# A worked example: shear strain between [100] and [010] and the band gap of Al5In2As6P (Cm)

The task is to find the shear strain between [100] and [010] at which Al5In2As6P (Cm) has a band gap of 1.226 eV. A result within 0.005 eV counts. We use PBE in CP2K. The structures used here were not relaxed with the same method. They had been relaxed with r2SCAN first. Keep in mind that we cannot pick any setting we like. Runs exist for 0, +1.8, +3.6 and +5.4 % and nothing else.

We start at +3.6 %. The result is 1.189 eV. The value is below the target. With a single point we cannot yet see the direction. We try +1.8 %. The result is 1.224 eV. The result lies within the tolerance. The search is over after two runs.